## Tuning the volume per atom of Ni2PtIrSi4 (Pm) by strain along [001] under uniaxial stress

Target: a volume per atom of 13.23 Å³ for Ni2PtIrSi4 (Pm), within 0.01 Å³. Setting varied: strain along [001] under uniaxial stress. Method: PBEsol in VASP 6.6.1. Only the settings -1, -0.5, 0, +0.5 and +1 % can be used here, so any value in between has to be judged from these runs.

Starting at 0 %, we obtain 13.28 Å³. At this point the result is too high. It is known that stretching a crystal usually gives it more volume. Following that, the next run uses -1 %, and the value there is 13.23 Å³. This falls inside the tolerance, so no further runs are needed. In total the search took two runs.